Aim: find the share of Br replaced by I at which NaBrO3 (P2_13) has a volume per atom of 15.47 Å³ (tolerance 0.04 Å³). Method: PBEsol, run in VASP 6.6.1. Possible settings for the runs: 0, 25, 50, 75 and 100 % only.

Starting at 50 % gives 15.29 Å³.

Result below target, direction not yet known. A further run at 25 % gives 15.10 Å³.

The last two runs, joined by a straight line, meet the target at roughly 74 %. Using 75 %, the nearest available, gives 15.45 Å³.

Inside the tolerance, so search finished. Total: three runs.

For reference, the full list of runs, in the sequence they were done:

```
share replaced (%)  volume per atom (Å³)
50                                 15.29
25                                 15.10
75                                 15.45
```